Searching films with (110) faces for a crystal with a chosen surface energy

One of 11 films with (110) faces is wanted with a surface energy of 1.174 J/m², within 0.080 J/m². Candidates are calculated one at a time with PBEsol, using VASP.

Earlier calculations already provide the mean nearest-neighbour distance of each candidate, listed in the table below.

| candidate | crystal structure | film | mean nearest-neighbour distance (Å) |
|---|---|---|---|
| YCu(110) | CsCl type | 4.8 Å | 2.7207 |
| CaCdAu2(110) | Heusler | 4.9 Å | 2.8687 |
| AlPt(110) | P4/mmm | 9.0 Å | 2.5910 |
| AlNi(110) | CsCl type | 6.1 Å | 2.4341 |
| RbK2Cl3(110) | I4/mmm | 9.5 Å | 3.1232 |
| MnCoB4(110) | Pmm2 | 9.4 Å | 1.8243 |
| AlGaAu(110) | half-Heusler | 8.5 Å | 2.6049 |
| Co2Pd(110) | I4/mmm | 9.2 Å | 2.4011 |
| YHg(110) | CsCl type | 10.4 Å | 3.1329 |
| HfRu(110) | CsCl type | 11.4 Å | 2.7167 |
| TaFeSb(110) | half-Heusler | 10.4 Å | 2.4745 |

Among films with (110) faces, the mean nearest-neighbour distance and the surface energy tend to move in opposite directions in earlier results, so a larger mean nearest-neighbour distance points to a lower surface energy. This helps decide where to look.

The calculation begins with HfRu(110) and returns 2.583 J/m².

Being too high, the result points towards a larger mean nearest-neighbour distance, so YHg(110) is tried next. Its mean nearest-neighbour distance is 3.1329 Å, and it yields 1.045 J/m².

A straight line through the last two results puts the target at a mean nearest-neighbour distance of about 3.0980 Å. Of the crystals left, RbK2Cl3(110) comes closest with 3.1232 Å, and it gives 0.119 J/m².

With RbK2Cl3(110), the value went the wrong way, which shows that the mean nearest-neighbour distance is not the only thing that matters. Even so, the search carries on. Since the value is below the target, the search moves to a crystal with a smaller mean nearest-neighbour distance, namely YCu(110) (2.7207 Å), which gives 1.163 J/m².

That is within the tolerance, so this crystal is the one the search was looking for, found after four runs.